Pressure as a means of setting the mean nearest-neighbour distance of AuPdSn2 (P-31m)

At which pressure does the mean nearest-neighbour distance of AuPdSn2 (P-31m) come to 2.7569 Å, within 0.0020 Å? This question is addressed by PET-OMat-S calculations performed with UPET. Runs are available exclusively at 0, 2, 4 and 6 GPa, and no intermediate settings were examined.

A first run is performed at 4 GPa and gives 2.7731 Å. The result to date is too high. It is established that pressure usually brings the atoms closer together, so the search continues with 6 GPa, for which a value of 2.7577 Å is obtained. As this matches 2.7569 Å within the tolerance, the procedure is complete after two runs.